This search looks for the biaxial strain in the (100) plane that brings the band gap of W2Mo2SeS7 (Cm) to 0.305 eV within 0.030 eV. All runs use PBE in SIESTA 5.4.2. Structures used here come from an earlier relaxation with PBE+D3(BJ). The available settings were limited to 0, +1, +2 and +3 %.

Starting at 0 %, the calculation gives 0.795 eV. With the first setting already at the limit of the range and its result too high, every remaining candidate lies on one side. Next in line is +1 %, with a result of 0.642 eV.

The last two runs, joined by a straight line, point to about +3.2 %. The run is made at +3 %, the nearest available setting, with a result of 0.285 eV. With this value inside the tolerance, the search stops after three runs.

The complete set of runs, in the order in which they were made, is given in the table below.

```
strain (%),band gap (eV)
0,0.795
1,0.642
3,0.285
```